At which share of Sb replaced by As does Sb2S3 (Pnma) have a lattice parameter b of 3.691 Å, within 0.010 Å? To be answered by PBE+D3(BJ) calculations in VASP. Runs are available only at 0, 12.5, 50, 87.5 and 100 %.

Run 1, at 100 %: 3.556 Å.

Result of the first run is below the target. That run already sat at the limit of the range, so the search can only move one way. 50 % gives 3.695 Å.

This is within the tolerance around the target of 3.691 Å, so the search ends here after two runs.